At which strain along [001] under uniaxial stress does the volume per atom of Ga2PN (Cm) reach 15.80 Å³, within 0.01 Å³? We answer this with PBE+D3(BJ) calculations in CP2K 2026.2. The search is limited to 0, +0.5, +1 and +1.5 %. Runs at other settings are not possible.

Starting at 0 % yields 15.68 Å³. The current value is too low, and stretching a crystal usually gives it more volume. We therefore try +0.5 % and get 15.72 Å³. A straight line through the last two points gives about +1.50 %. The nearest available setting is +1.5 %. It yields 15.80 Å³. The result meets the tolerance. We stop here.